At which biaxial strain in the (010) plane does the maximum zone-centre phonon frequency without LO shift of Si3Ge (Imm2) come to 480.2 cm⁻¹, within 0.4 cm⁻¹? We answer this with PBEsol calculations in VASP. Runs are available at 0, +0.5, +1 and +1.5 % and at no other setting.

The search begins at 0 %, which gives 488.3 cm⁻¹. With the first run at an end setting already too high, the search continues in the one direction left open. It tries +0.5 % and obtains 485.5 cm⁻¹. Drawing a straight line through the last two results places the target near +1.45 %. We take +1.5 %, the nearest setting we can use, and obtain 480.3 cm⁻¹. With this the search reaches 480.2 cm⁻¹ within the tolerance and stops.